Screening crystals of space group Pm that contain phosphorus by formation energy

The aim is to find, among 17 crystals of space group Pm that contain phosphorus, one whose formation energy is -0.15 eV/atom within 0.02 eV/atom. Candidates are done one at a time, with LDA in VASP. For each candidate, the volume per atom is already known from earlier calculations. The values follow.

| candidate | volume per atom (Å³) |
|---|---|
| Al2InBP4 | 18.68 |
| AlGa2InP4 | 21.01 |
| GaIn5As5P | 26.08 |
| AlInBiP | 27.60 |
| Zr4Sb5P3 | 20.77 |
| AlIn4SbAsP3 | 26.01 |
| Zr4Bi5P3 | 23.35 |
| GaIn5As2P4 | 24.76 |
| AlGaSbP | 23.73 |
| GaIn5As3P3 | 25.18 |
| AlInSbP | 26.48 |
| In4SbAs2P | 28.25 |
| AlIn7As2P6 | 24.79 |
| Al2In2As3P | 24.12 |
| GaIn5P6 | 23.90 |
| Zr4As5P3 | 17.54 |
| In7BAs2P6 | 23.53 |

In crystals of space group Pm that contain phosphorus, volume per atom and formation energy mostly rise together, according to earlier results. So a larger volume per atom points to a higher formation energy. This guides the choice. The first calculation, for Zr4Bi5P3, gives -0.55 eV/atom. The value is too low. So the next pick is In4SbAs2P, whose volume per atom is larger, at 28.25 Å³. It gives -0.16 eV/atom. This is the crystal that was sought. The search ends.